**Which biaxial strain in its plane gives ZnCd2Cl6 (single layer) the desired ionisation energy**

Target: an ionisation energy of 8.212 eV for ZnCd2Cl6 (single layer), within 0.010 eV. Setting: biaxial strain in its plane. Method: r2SCAN+D3(BJ) in GPAW 26.7.0. We used structures relaxed with LDA. Calculations are available only at 0, +1.2, +2.4 and +3.6 %.

A first run at 0 % yields 8.122 eV. The search began at an end of the available settings. That result falls short of the target. The next candidate is +1.2 %, on the only side left. It yields 8.189 eV. The change was in the right direction but too small. We go further, to +3.6 %, and obtain 8.271 eV. The last two runs suggest, by a straight line, about +1.9 %. The closest setting we can use is +2.4 %. It yields 8.241 eV. Results for +1.2 % and +2.4 % enclose the target of 8.212 eV. These settings are neighbours, and both miss the tolerance. The best result is 8.189 eV, for +1.2 %. Interpolating linearly gives an estimate of about +1.7 %.